# Setting the pressure to reach a target lattice parameter a in KLaAs (Imm2)

Using PET-MAD-S 1.6 in UPET 0.3.1, we searched for the pressure at which KLaAs (Imm2) has a lattice parameter a of 4.50 Å, within 0.01 Å. Only 0, 2, 4 and 6 GPa are available as settings for the runs.

A first calculation at 4 GPa yields 4.36 Å. It is known that pressure usually shortens the lattice parameters. The result so far was too low, so the next setting was 2 GPa. This gave 4.42 Å.

The linear estimate is -0.7 GPa. The nearest setting we can use is 0 GPa. It gives 4.50 Å. This lies within the tolerance, which ends the search after three runs.